Using PBEsol in VASP, I searched for the strain along [100] under uniaxial stress that gives Si5GeSn2 (Cm) a uniaxial stress of 0.9 GPa, within 0.2 GPa. I could only run the calculations at -2, -1, +1 and +2 %.

At -2 %, the first result is -2.1 GPa. The last result was too low. Since more stretching needs more tensile stress, the target lies toward -1 %, and that run gave -1.0 GPa. A straight line through the last two runs reaches the target at about +0.7 %. The nearest available setting is +1 %, which gives 1.0 GPa. It meets the target of 0.9 GPa within the tolerance, so I made no further runs.